**The density of Sr2VCoO6 (P4/mmm) and the pressure needed to reach a given value**

For Sr2VCoO6 (P4/mmm), we look for the pressure that brings the density to 5.92 g/cm³, allowing a deviation of 0.02 g/cm³, and we do so by running PBEsol calculations in Quantum ESPRESSO 7.5. In answering this, we are restricted to the settings at which a run can be made, namely 0, 4, 8 and 16 GPa.

Our first run is made at 0 GPa and returns 5.80 g/cm³.
So far the result is too low. Physics tells us that pressure raises the density, and following that hint we move to 8 GPa, where the value comes out at 6.04 g/cm³.
By a linear estimate from the last two runs, the target should lie at about 4.0 GPa. The run at 4 GPa, the nearest setting available, gives 5.93 g/cm³.
This meets the target of 5.92 g/cm³ within the tolerance, which brings the search to an end.